Finding the biaxial strain in the (001) plane that gives Al2In5N7 (C2) a desired minimum direct gap

For Al2In5N7 (C2), we searched for the biaxial strain in the (001) plane that brings the minimum direct gap to 0.622 eV, allowing a deviation of 0.003 eV, using rev-vdW-DF2 as implemented in CP2K 2026.2. All structures were taken from an earlier relaxation with PBEsol. Runs are available at -1.6, -0.8, 0, +0.8 and +1.6 % and at no other settings.

A first run at +0.8 % returns 0.523 eV. The value lies below the target. With only one point we cannot tell the direction, so we tried 0 % next and obtained 0.588 eV. The result moved toward the target without reaching it, so the next run goes further, to -0.8 %. It yields 0.616 eV. The direction was right, but the step was too small. A run at -1.6 % gives 0.623 eV. That result lies within the tolerance, and no further runs were needed. The search took four runs in total. If we interpolate between the calculated points, a value of exactly 0.622 eV corresponds to about -1.486 %.